Mean nearest-neighbour distance as the selection criterion among crystals of space group I-4m2

The aim was to find which of 12 crystals of space group I-4m2 had a mean nearest-neighbour distance of 2.498 Å, within 0.040 Å. The mean nearest-neighbour distance was calculated for one candidate at a time with PBE in CP2K 2026.2.

The mean atomic mass of each candidate was already known and is listed below.

| candidate | mean atomic mass (u) |
|---|---|
| GaGeBiS4 | 68.51 |
| Hf2SiGeO8 | 48.81 |
| TiMoN | 52.61 |
| AlGa4P5 | 46.07 |
| YNbSiGeO8 | 34.21 |
| In3Sb2P | 103.16 |
| NaAgPdH4 | 34.47 |
| TiSi2SnO8 | 29.23 |
| Al3SbAs2 | 58.76 |
| GaIn4SbAs4 | 95.05 |
| NbNiSi2 | 51.94 |
| ZrHfSi2S8 | 48.53 |

The choice of candidates followed a trend seen in earlier results for crystals of space group I-4m2: where the mean atomic mass was higher, the mean nearest-neighbour distance was mostly larger as well. Candidate 1, TiMoN, gave a mean nearest-neighbour distance of 2.090 Å. Below target, so the search moved to a higher mean atomic mass: GaIn4SbAs4 (95.05 u) gave 2.668 Å. Too high. A lower mean atomic mass was sought, and GaGeBiS4, at 68.51 u, gave 2.588 Å. The result lay above the target. The next candidate, Al3SbAs2, had a lower mean atomic mass (58.76 u) and gave 2.536 Å. This was the crystal sought, and the search for 2.498 Å ended after four runs.